Finding the pressure that gives LaCu4Pd (R3m) the wanted lattice parameter c

I want to find the pressure at which LaCu4Pd (R3m) has a lattice parameter c of 12.5701 Å, to within 0.0300 Å. The runs use PBEsol in VASP. Runs are possible only at the following settings: 0, 3, 6, 9 and 12 GPa.

The run at 0 GPa comes out at 13.1026 Å. So far the result is too high. It is known that pressure usually shortens the lattice parameters. That points to 6 GPa as the next setting, and it gives 12.8052 Å. A straight line through the last two runs reaches the target at about 10.7 GPa. The nearest available setting is 12 GPa, which gives 12.5889 Å. That is close enough to the target of 12.5701 Å, and the search stops after three runs.